Our target is a density of 6.04 g/cm³ for ZrTi2CN2 (P3m1), within 0.01 g/cm³. We vary the strain along [1-100] under uniaxial stress and calculate each setting with PBEsol in VASP 6.6.1. At present the workflow accepts just the settings -2, -1, 0, +1 and +2 %.

Our first run uses +1 % and returns 6.00 g/cm³. The current value is too low, and stretching a crystal usually lowers its density. The next run therefore uses 0 % and returns 6.04 g/cm³. The value is close enough to 6.04 g/cm³, so no further runs follow.